Finding the share of As replaced by Sb at which Al6As5P (Pm) reaches a target formation energy

For Al6As5P (Pm), we look for the share of As replaced by Sb that brings the formation energy to -0.413 eV/atom, within 0.020 eV/atom. The runs are done with r2SCAN in VASP. Runs can only be done at 0, 40, 60, 80 and 100 %. Nothing in between is available.

A first run at 80 % gives a value of -0.350 eV/atom.
The first value lies above the target. Which way to move is not yet known, so a second run follows at 40 %, with -0.476 eV/atom.
From a linear estimate through the last two points, the target lies near 60 %. The closest available setting, 60 %, yields -0.409 eV/atom.
This lies within the tolerance, and the search ends.